**Which strain along [0001] under uniaxial stress yields the wanted transverse strain for Ru4Si3Ge (R3)**

The transverse strain of Ru4Si3Ge (R3) should come to -0.6 %, within 0.1 %. The strain along [0001] under uniaxial stress that achieves this is sought with PET-OMat-S in UPET. Runs are possible only at -2.4, -1.2, +1.2 and +2.4 %.

Starting at -1.2 % yields 0.3 %.

So far the result is too high, and a crystal that is stretched in one direction usually shrinks across it. That points to +2.4 %, which gives -0.6 %.

This lies within the tolerance. Done in two runs.